### Determination of the biaxial strain in the (100) plane at which GeSe (rock salt) attains a target mean nearest-neighbour distance

It was to be determined at which biaxial strain in the (100) plane the mean nearest-neighbour distance of GeSe (rock salt) comes to 2.8139 Å within 0.0020 Å. Calculations were performed with Quantum ESPRESSO 7.5 at the rev-vdW-DF2 level. Calculations can be performed only at the following settings: -0.8, 0, +0.8 and +1.6 %.

Initially, +1.6 % was used, and 2.8239 Å was obtained.

A value that is too high has been obtained up to this point. Since stretching a crystal usually moves its atoms apart, the setting 0 % is selected next, and the result is 2.8127 Å.

The tolerance is met, and the search is concluded with two runs in total.

An exact value of 2.8139 Å would, by interpolation between the runs, correspond to about +0.171 %.